The question for this part of the work was which of 8 selenium-doped crystals reaches a change in volume per atom of 2.43 %, within 0.10 %. We answered it with r2SCAN calculations in GPAW, one candidate after another. As a starting point, the distance to the site's neighbours of each candidate, obtained in earlier calculations, is given in the table below.

```
candidate   crystal structure                      defect  mean distance to neighbours (Å)
Si3Bi2O9               P6_3/m  Se-doped, cell of 28 atoms                             2.24
B6P                      R-3m  Se-doped, cell of 28 atoms                             1.97
B3SbAs2                  P3m1  Se-doped, cell of 24 atoms                             2.19
AlAs              zinc blende  Se-doped, cell of 32 atoms                             2.57
Al3AsP2                  P3m1  Se-doped, cell of 24 atoms                             2.53
GaIn2Sb2As               P3m1  Se-doped, cell of 24 atoms                             2.72
Si3N4                  P6_3/m  Se-doped, cell of 28 atoms                             1.96
CdGeP2                  I-42d  Se-doped, cell of 32 atoms                             2.52
```

The selection was guided by the trend seen earlier for selenium-doped crystals, in which a larger distance to the site's neighbours mostly comes with a smaller change in volume per atom.

For Se-doped CdGeP2, the first candidate, the change in volume per atom turned out to be 1.72 %.

The result was too low. We therefore chose a candidate with a smaller distance to the site's neighbours, Se-doped B3SbAs2 with 2.19 Å, and obtained 0.64 %.

Against our expectation, Se-doped B3SbAs2 took us further from the target, which shows that the distance to the site's neighbours is not the only factor involved. The search went on nonetheless. With the value below the target, we moved to Se-doped B6P, whose distance to the site's neighbours of 1.97 Å is smaller, and found 2.44 %.

This is the crystal that was sought, so the search ended here after three runs.